### Crystals of 5 elements: screening by effective hole mass

The aim is to find, among 9 crystals of 5 elements, one with an effective hole mass of 0.560 mₑ (tolerance 0.010 mₑ). Candidates are calculated one by one using PBEsol in the unnamed code. The candidates and their band gaps, as obtained in earlier calculations, are as follows:

| candidate | structure | band gap (eV) |
|---|---|---|
| ZnBeGeSnP4 | I-4 | 0.991 |
| Ga4Cu2P2SeS3 | C2 | 0.353 |
| Zn3In3AsP2Te3 | Cm | 0.412 |
| Zn3Al3SbAs2Se3 | Cm | 0.900 |
| BaSrCa2Sb2O | I4mm | 0.531 |
| Al3Ga2InAsP5 | Cm | 1.343 |
| ScZn2Al2InO8 | C2/m | 2.718 |
| SrZrTiPbO6 | Pmm2 | 2.321 |
| Mg4Cd4TeSe3S4 | Imm2 | 1.189 |

Among crystals of 5 elements, a larger band gap has mostly gone with a larger effective hole mass in earlier results. The search used this as a guide.

Starting with Zn3Al3SbAs2Se3, the calculated effective hole mass is 0.232 mₑ.

With the result too low, the next choice is Al3Ga2InAsP5, which has a larger band gap (1.343 eV). The calculation gives 0.293 mₑ.

Too low. Moving to a larger band gap, the search takes SrZrTiPbO6, at 2.321 eV, which returns 0.553 mₑ.

As this is close enough to the target of 0.560 mₑ, no further crystals were examined.